# Y2Ga3InN6 (P31m): the biaxial strain in the (0001) plane needed for a target mean nearest-neighbour distance

Calculations with PET-MAD-S 1.6 in UPET determine at which biaxial strain in the (0001) plane the mean nearest-neighbour distance of Y2Ga3InN6 (P31m) reaches 1.9964 Å, to within 0.0008 Å. Only the settings -3, -2, -1 and 0 % can be computed.

At 0 %, the first run yields 2.0114 Å.

The value so far is too high. Since stretching a crystal usually moves its atoms apart, the next run uses -2 %, which gives 2.0014 Å.

The linear estimate from the last two runs is about -3.0 %. The closest setting available is -3 %, which gives 1.9962 Å.

This is within the tolerance, so the search ends.